Which thickness of a film with (11-20) faces gives the mean nearest-neighbour distance we want for CdPbSeS (R3m)

For CdPbSeS (R3m) we search for the thickness of a film with (11-20) faces that gives a mean nearest-neighbour distance of 2.595 Å within 0.002 Å. Each run is a PBE calculation in the unnamed plane-wave code. Runs are possible only at 4.2, 6.3, 8.5 and 10.6 Å.

The first run, at 6.3 Å, gives 2.581 Å.

Too low, but one point says nothing about the direction. A second run at 4.2 Å gives 2.557 Å.

The value moved away from the target, so we switch sides and run at 8.5 Å. The result is 2.585 Å.

The value moved toward the target but did not reach it, so we push on to 10.6 Å. The result is 2.595 Å.

Target reached: 10.6 Å gives 2.595 Å, close enough to 2.595 Å.